The objective is to find, among 11 crystals of space group R-3m, a crystal whose volume per atom is 13.6 Å³ within 0.9 Å³. Each candidate is calculated separately with PBE in VASP. The mean atomic masses of the candidates are known beforehand and are tabulated below.

| candidate | mean atomic mass (u) |
|---|---|
| Al4Ni | 33 |
| Cr6FeMo6 | 73 |
| Sc3InN4 | 38 |
| BeCu4O6 | 33 |
| ScVC2 | 30 |
| Ta2Fe7Mo4 | 87 |
| TlAuO2 | 108 |
| K4ZnP2 | 41 |
| Co2NiIr | 92 |
| Na4Tl2SeC | 74 |
| LuTlTe2 | 159 |

Previous results for crystals of space group R-3m suggest that a higher mean atomic mass is mostly accompanied by a larger volume per atom. The next candidate is chosen on this basis.

Starting with LuTlTe2, the calculation yields a volume per atom of 34.2 Å³. Since the result exceeds the target, the next candidate should have a lower mean atomic mass. This is Cr6FeMo6 (73 u), which gives 13.5 Å³. This is the crystal in question, and no further candidates are examined.